## Screening of crystals of space group R-3 for a chosen mean nearest-neighbour distance

The question is which of 12 crystals of space group R-3 has a mean nearest-neighbour distance of 2.431 Å, within 0.030 Å. The mean nearest-neighbour distance is calculated with PET-OMat-S in UPET, one candidate at a time. The candidates and their known mean atomic masses are as follows.

| candidate | mean atomic mass (u) |
|---|---|
| LiAsF6 | 24.5 |
| LiNbO3 | 29.6 |
| La2AlRuO6 | 50.2 |
| NaNbO3 | 32.8 |
| MnZnO3 | 33.7 |
| La2MgTiO6 | 44.6 |
| SiSn3O8 | 42.7 |
| La2ScFeO6 | 47.5 |
| LuMo6S8 | 67.1 |
| La3Pt2 | 161.4 |
| CdCoC2O6 | 29.1 |
| KNbO3 | 36.0 |

The choice of candidates relies on earlier results for crystals of space group R-3. There, the mean nearest-neighbour distance mostly rises with the mean atomic mass. Those with a higher mean atomic mass mostly have a larger mean nearest-neighbour distance. The first calculation is for MnZnO3. The result is 1.947 Å. The last result is too low. A crystal with a higher mean atomic mass is next. This is LuMo6S8, with a mean atomic mass of 67.1 u. It gives 2.436 Å. This crystal matches the target of 2.431 Å. The search is complete after two runs.